# Searching among films with (110) faces for a target electron affinity

Out of 11 films with (110) faces, we wanted the one whose electron affinity is 0.524 eV, give or take 0.070 eV. Each candidate was calculated in turn with PBE0@PBE, using GPAW 26.7.0. The crystal structures themselves had been relaxed beforehand with a different method, PBEsol.

Here is the band gap of each candidate, taken from earlier calculations:

```
candidate     crystal structure                   film  band gap (eV)
Rb4HCl3(110)             P4/mmm                 16.2 Å            4.5
ZnSnP2(110)               I-42d                  8.0 Å            2.0
In2PN(110)                    –  8 Å, N at the surface            0.8
InAlN2(110)               I-42d                 10.0 Å            2.8
Si2Ge(110)                 C2/m       11.1 Å, H-capped            2.4
GaAlN2(110)              P4/mmm                 14.5 Å            2.7
AgI(110)              rock salt                 12.7 Å            2.6
ZnTe(110)           zinc blende                 17.3 Å            3.2
Ba2AgSb(110)            Heusler                 11.6 Å            1.0
Mg2CdO3(110)             I4/mmm                  6.7 Å            3.6
CdTe(110)           zinc blende                 20.6 Å            2.5
```

A helpful pattern from earlier work on films with (110) faces is that those with a larger band gap mostly have a smaller electron affinity. We can use that to decide which candidate to try. The search begins with CdTe(110). Its electron affinity is 3.569 eV. The result is above the target. I therefore moved to a crystal with a larger band gap, namely Rb4HCl3(110) (4.5 eV), which gives 0.505 eV. This crystal is the answer, since its result is within the tolerance of the target.